We seek the biaxial strain in the (0001) plane at which AlGaIn2O6 (P-6m2) has a band gap of 1.955 eV, to within 0.020 eV. The answer comes from PBE calculations run in VASP 6.6.1. The accessible settings are limited to -4.5, -3, -1.5 and 0 %.

The search begins at 0 %, which yields 1.609 eV. The opening run, at an outermost setting, returned a value below the target. All remaining candidates lie on one side of it. The search continues with -1.5 %, which gives 1.732 eV. Drawing a straight line through the two latest points places the target near -4.2 %. The run is made at -4.5 %, the nearest available setting, and gives 1.952 eV. The run at -4.5 % meets the target with a value of 1.952 eV. This required three runs in total.